We sought, among 11 crystals of space group P3m1 that contain carbon, a crystal with an elastic constant C44 of 37.99 GPa to within 7.00 GPa. Candidates were calculated one after another with PET-OMAD-S using UPET.

The following table gives the formation energy of the candidates, taken from earlier calculations.

```
candidate   formation energy (eV/atom)
Ta2NbMoC2                      -0.5094
HfVWC3                         -0.4748
Hf2VCN2                        -1.4213
TaV2WCN3                       -0.8320
Ti2MoCN2                       -1.2156
Si5Ge2SnC4                      0.2839
SiGePbC                         0.6740
NbSi4C5                        -0.0945
NbMoCN                         -0.6955
HfTa2Si3C6                     -0.0059
Zr2TaC2N                       -1.1792
```

Earlier results for crystals of space group P3m1 that contain carbon show that those with a higher formation energy mostly have a lower elastic constant C44. This trend was used to guide the choice among the candidates.

For TaV2WCN3, the first candidate, the calculation yields 223.15 GPa.

With the value above the target, the search moved to Si5Ge2SnC4, a crystal with a higher formation energy (0.2839 eV/atom), which gives 58.53 GPa.

Linear estimation from the two most recent results points to a formation energy of about 0.4231 eV/atom. Among the remaining crystals, SiGePbC, with 0.6740 eV/atom, is closest and gave 38.40 GPa.

With the tolerance met, this crystal is identified as the one sought.